Finding the biaxial strain in the (001) plane that gives HfNiSn (half-Heusler) a set band gap

Task: find the biaxial strain in the (001) plane at which the band gap of HfNiSn (half-Heusler) reaches 0.321 eV within 0.010 eV, using PBEsol calculations in Quantum ESPRESSO 7.5. Only the settings 0, +1.2, +2.4 and +3.6 % are available for runs.

The run at 0 % comes out at 0.404 eV. Since the first run, at an end setting, already gave a value that is too high, only one side is left. Next: +1.2 %, giving 0.314 eV. This is within the tolerance of the target, so the search ends.